**Search over share of Pb replaced by Ca for the band gap of PbI2 (CdI2 type)**

Looking for the share of Pb replaced by Ca that gives PbI2 (CdI2 type) a band gap of 3.450 eV (within 0.060 eV). Using PBE+D3(BJ) in the unnamed code. The available settings are 0, 25, 50, 75 and 100 %. Nothing in between can be run.

First calculation at 75 % gives 3.201 eV.

Value too low so far. Direction unknown, so tried 50 %. Got 2.855 eV.

From a straight line through the last two results: about 93 %. Nearest setting, 100 %, gives 3.418 eV.

The result is within the tolerance. The search is finished after three runs.